One candidate at a time, the density of 11 crystals of the Cu3Au type is calculated with SevenNet-l3i5 in SevenNet until one comes to 9.642 g/cm³, within 0.400 g/cm³. For all candidates, the mean atomic mass is known beforehand:

| candidate | mean atomic mass (u) |
|---|---|
| Nb3Si | 76.7 |
| Cu3Pt | 96.4 |
| Cu3Pd | 74.3 |
| VIr3 | 156.9 |
| ZnAl3 | 36.6 |
| Ni3Sn | 73.7 |
| Ni3Ge | 62.2 |
| SrCa3 | 52.0 |
| Ni3Si | 51.0 |
| AuPd3 | 129.1 |
| FeCo3 | 58.2 |

For crystals of the Cu3Au type, previous results link a higher mean atomic mass to a higher density in most cases, which informs the next choice.

1. For SrCa3, the first candidate, the density comes out as 1.903 g/cm³.
2. Since the value is below the target, a candidate with a higher mean atomic mass follows: AuPd3, at 129.1 u. Result: 13.345 g/cm³.
3. The straight line through the last two results reaches the target at a mean atomic mass of about 104.1 u, and Cu3Pt (96.4 u) is closest among those left. It gives 12.404 g/cm³.
4. The result exceeds the target. Next is a crystal with a lower mean atomic mass, Cu3Pd (74.3 u), which gives 9.611 g/cm³.

This crystal meets the criterion, so no further candidates are checked.